# Selecting among films that contain oxygen by electron affinity

Among 9 films that contain oxygen, we seek one with an electron affinity of 3.559 eV, allowing a deviation of 0.070 eV. Each candidate is calculated separately with BLYP, using SIESTA 5.4.2. The geometries come from an earlier relaxation with r2SCAN and were kept as they were for the present calculations.

The table below shows the band gap of every candidate, as known from earlier calculations.

| candidate | crystal structure | film | band gap (eV) |
|---|---|---|---|
| TaInO4(010) | P2/c | 11.6 Å | 3.126 |
| LaClO(100) | P4/nmm | 12.4 Å | 4.148 |
| Au2O3(010) | Fdd2 | 6.4 Å | 0.188 |
| NaNbO3(11-20) | R3c | 11.0 Å | 2.562 |
| In2O3(010) | Pbcn | 5.5 Å | 0.664 |
| LuVO4(110) | I4_1/amd | 10.0 Å | 2.712 |
| TiO2(010) | Pbca | 9.2 Å | 2.566 |
| Ta2O5(010) | Cmmm | 19.5 Å | 0.902 |
| NaNO2(010) | Imm2 | 8.1 Å | 1.802 |

Among films that contain oxygen, earlier results indicate that a larger band gap mostly goes with a smaller electron affinity, so the search was steered by the band gap of each candidate. The search starts with Au2O3(010), whose electron affinity comes out at 6.154 eV. Since the value lies above the target, the search moves to a larger band gap and takes TiO2(010) (2.566 eV), which yields 5.024 eV. That result is too high, so the next candidate is a crystal with a larger band gap: TaInO4(010), whose band gap is 3.126 eV. It gives 3.577 eV. With this the search ended, since this crystal meets the target of 3.559 eV, after three runs in total.